## Screening crystals that contain phosphorus for a target effective electron mass

Among 14 crystals that contain phosphorus, one with an effective electron mass of 0.32 mₑ (tolerance 0.01 mₑ) is sought. The effective electron mass is calculated candidate by candidate using PBE in VASP.

Previously calculated values of the minimum direct gap are as follows for each candidate.

| candidate | minimum direct gap (eV) |
|---|---|
| Al6AsP5 (Pmm2) | 1.440 |
| AlGa2In3P6 (P3m1) | 0.469 |
| Al3In4P7 (R3m) | 1.189 |
| B4PN3 (P-43m) | 1.705 |
| Al3Ga2As2P3 (R3m) | 1.197 |
| Mg3AsP (Cmme) | 0.673 |
| SrBPF10 (P-62m) | 7.255 |
| GaB3P4 (P-43m) | 0.402 |
| K5Sr2P3 (Fmmm) | 0.431 |
| AlIn3P4 (Pmm2) | 0.960 |
| Al2InAsP2 (P3m1) | 0.936 |
| GaIn2P3 (C222_1) | 0.721 |
| Al2Ga2InP5 (Imm2) | 1.424 |
| Al2AsP (R3m) | 2.105 |

For crystals that contain phosphorus, previous results suggest that the effective electron mass is mostly larger when the minimum direct gap is larger, and the candidates are chosen with this in mind.

First, Al3Ga2As2P3 is calculated: 0.12 mₑ.

As the result is too low, the search moves to a larger minimum direct gap, choosing Al2AsP (2.105 eV). This gives 0.33 mₑ.

With this result the crystal sought has been found, and the search ends.